**Screening crystals that contain scandium for a target effective electron mass**

This section searches 17 crystals that contain scandium for one with an effective electron mass of 0.20 mₑ, within 0.03 mₑ, calculating one candidate at a time with AM05 in VASP. All calculations use structures relaxed beforehand with PBEsol. Listed below is the band gap for each candidate, as found in earlier calculations.

```
candidate       structure  band gap (eV)
ScAl2GaN4            P3m1           2.88
LuScSi2O7              C2           4.79
Y2ScGaN4             R-3m           0.49
ScInSi2O7            C2/c           3.65
ScGaIn2N4            R-3m           1.17
KScSn2O6           P4/mmm           1.59
ScAl2N3              P3m1           2.96
ScAl2GaInN5            Cm           2.14
Sc2Al2GaN5           Imm2           2.52
ScZnInO4              R3m           1.90
ScZnGaO4              R3m           1.82
YScGaInN4             R3m           0.93
ScZnAlO4              R3m           2.58
ScAlGa4In2Se12         P1           0.64
YSc2InN4             P2/m           0.69
ScAl2GaO6              R3           4.75
Sc4InN5              I4/m           0.89
```

In earlier results for crystals that contain scandium, those with a larger band gap were mostly the ones with a larger effective electron mass. This is used to pick the next candidate.

Starting with ScInSi2O7, the calculation gives 0.47 mₑ. For ScAl2N3, chosen for its smaller band gap of 2.96 eV after a result that was too high, the calculation gives 0.84 mₑ. Contrary to the rule of thumb, the result for ScAl2N3 is further from the target. The band gap alone does not settle the matter, and the search proceeds. The next candidate, YScGaInN4, has a smaller band gap (0.93 eV), as the last result was too high. It gives 0.34 mₑ. Since the result is too high, the next candidate has a smaller band gap. ScAlGa4In2Se12, with 0.64 eV, gives 0.18 mₑ. The target of 0.20 mₑ is met within the tolerance by this crystal, and no further candidates are needed.